We look for the strain along [100] under uniaxial stress that brings the uniaxial stress of ZnSb (Pbca) to 0.73 GPa (tolerance 0.20 GPa), using r2SCAN+rVV10 in the unnamed code. Runs are possible only at -2, -1, +1 and +2 %.

Starting at +2 %, the calculation returns 1.59 GPa. The current result is too high. It is known that more stretching needs more tensile stress. This points to -1 %, which gives -0.88 GPa. A straight line through the last two runs reaches the target near +1.0 %. The nearest available setting is +1 %, which gives 0.82 GPa. The value falls within the tolerance. No further run is needed.